This search covered 9 crystals that contain hafnium and sought a maximum zone-centre phonon frequency without LO shift of 185.3 cm⁻¹, within 20.0 cm⁻¹. Each candidate was calculated individually with PET-MAD-S 1.6 using UPET 0.3.1. Prior calculations supplied the mean nearest-neighbour distance for the candidates, which is tabulated as follows.

<table>
<tr><th>candidate</th><th>structure</th><th>mean nearest-neighbour distance (Å)</th></tr>
<tr><td>HfZn3Ga3</td><td>R-3m</td><td>2.7676</td></tr>
<tr><td>ZrHfC2</td><td>R-3m</td><td>2.3386</td></tr>
<tr><td>Zr3HfN4</td><td>C2/m</td><td>2.2695</td></tr>
<tr><td>Hf2Nb3</td><td>Fmmm</td><td>2.8474</td></tr>
<tr><td>Hf5GeN8</td><td>I-4</td><td>1.9768</td></tr>
<tr><td>ZrHf2Ti2N5</td><td>I4/mmm</td><td>2.1876</td></tr>
<tr><td>HfTaN2</td><td>P4/nmm</td><td>2.2007</td></tr>
<tr><td>HfNb2MoN4</td><td>Cm</td><td>2.1841</td></tr>
<tr><td>HfTiN2</td><td>P-3m1</td><td>2.1880</td></tr>
</table>

Earlier results for crystals that contain hafnium showed that those with a larger mean nearest-neighbour distance mostly had a lower maximum zone-centre phonon frequency without LO shift. This trend guided the choice of candidates. The calculation for Hf5GeN8, the first candidate, yielded 799.2 cm⁻¹. Since the value exceeded the target, the next candidate was chosen with a larger mean nearest-neighbour distance. The calculation for Hf2Nb3 (2.8474 Å) yielded 176.1 cm⁻¹. This value fell within the tolerance, so the crystal was accepted and the search was concluded.